Among 11 films that contain antimony, a crystal with an electron affinity of 4.044 eV within 0.020 eV is sought. The candidates are calculated one after another with PBE in SIESTA.

For each candidate, the band gap obtained in earlier calculations is given in the table below.

| candidate | crystal structure | film | band gap (eV) |
|---|---|---|---|
| AlBSbAs(11-20) | R3m | 3.9 Å | 1.3 |
| Al3GaSb4(11-20) | R3m | 4.4 Å | 1.4 |
| Ga2InSb3(010) | Imm2 | 20.2 Å | 0.3 |
| GaSb(10-10) | wurtzite | 3.8 Å | 1.2 |
| AlGa2SbAs2(100) | Imm2 | 8.4 Å | 0.8 |
| Ga3Sb2As(110) | – | 13 Å, As at the surface | 0.5 |
| GaInSbP(11-20) | P3m1 | 8.5 Å | 1.0 |
| AlIn2SbAs2(11-20) | P3m1 | 8.7 Å | 1.1 |
| Al2SbAs(100) | P-4m2 | 19.1 Å | 0.6 |
| NaSbSeS(11-20) | R3m | 6.1 Å | 0.7 |
| Ga5SbAs4(010) | Cm | 8.3 Å | 1.2 |

The choice of candidates was guided by earlier results for films that contain antimony, according to which those with a larger band gap mostly show a smaller electron affinity.

The first crystal examined is Ga3Sb2As(110), and its electron affinity is 3.971 eV. The value is too low, and Ga2InSb3(010), having a smaller band gap of 0.3 eV, is therefore examined. It gives 4.039 eV. The target of 4.044 eV is reached within the tolerance, and the search was completed after two runs with this crystal.